### Matching a required formation energy within a set of crystals of three elements

Among 11 crystals of three elements, a crystal with a formation energy of -1.7222 eV/atom, within 0.0700 eV/atom, was sought. Candidates were calculated one after another using r2SCAN in VASP.

For each candidate, mean nearest-neighbour distance was available from earlier calculations and is shown here.

```
candidate	structure	mean nearest-neighbour distance (Å)
CsNa2Bi	Heusler	3.5479
ScAl3N4	Pm	1.9022
Ge2PbS3	Immm	2.7052
Ta5NbN3	Cm	2.1491
CoHO2	Cmcm	1.5525
Y2Ge2O7	C2/c	1.8406
HfNi2Si	Pmma	2.4260
Al2CoAg	P4/mmm	2.5450
ZnPb2Te3	I4/mmm	2.8846
FeNi2Pd	R3m	2.5086
ZnAuH2	P4/mmm	1.9272
```

For crystals of three elements, earlier results indicated that formation energy mostly rose with mean nearest-neighbour distance, with a larger mean nearest-neighbour distance giving a higher formation energy. Candidates were chosen accordingly.

For the first candidate, Ta5NbN3, the calculated formation energy was -1.0463 eV/atom.

The value was too high. The search moved to a smaller mean nearest-neighbour distance with Y2Ge2O7 (1.8406 Å), which gave -2.8787 eV/atom.

A straight line through the last two results put the target at a mean nearest-neighbour distance of about 2.0353 Å. Of the remaining candidates, ZnAuH2 came nearest, with 1.9272 Å, and it gave 0.5119 eV/atom.

To bring the value down toward the target, ScAl3N4 was taken next for its smaller mean nearest-neighbour distance of 1.9022 Å. The result was -1.6786 eV/atom.

The tolerance was met with this crystal, and the search ended.